### Locating a crystal with a chosen Debye temperature among crystals that contain silicon

Among 9 crystals that contain silicon, we seek one whose Debye temperature equals 602 K within 10 K. The Debye temperature is computed with r2SCAN in VASP, for a single candidate per run.

The following table gives the known mean atomic mass of the candidates.

| candidate | mean atomic mass (u) |
|---|---|
| Zr2SiGeO8 (I-4m2) | 34 |
| Ca6SiSnN2 (Fm-3m) | 42 |
| ZrMoSi (Pnma) | 72 |
| BaAlSi (P-6m2) | 64 |
| Mg2Si (antifluorite) | 26 |
| MgSiP2 (I-42d) | 29 |
| Sr2Si (antifluorite) | 68 |
| ZrSiS4 (I4_1/amd) | 41 |
| Ca2Si (antifluorite) | 36 |

Previous results for crystals that contain silicon suggest a rule we can use here: a higher mean atomic mass mostly comes with a lower Debye temperature. We pick candidates accordingly.

For BaAlSi, the first candidate, the Debye temperature is 352 K.

The result is below the target. We therefore choose a candidate with a lower mean atomic mass, namely MgSiP2 (29 u), and obtain 496 K.

Too low. The next candidate should have a lower mean atomic mass, so we take Mg2Si, whose mean atomic mass is 26 u. Result: 601 K.

This value matches the target of 602 K, so the crystal is the one sought, and we stop here.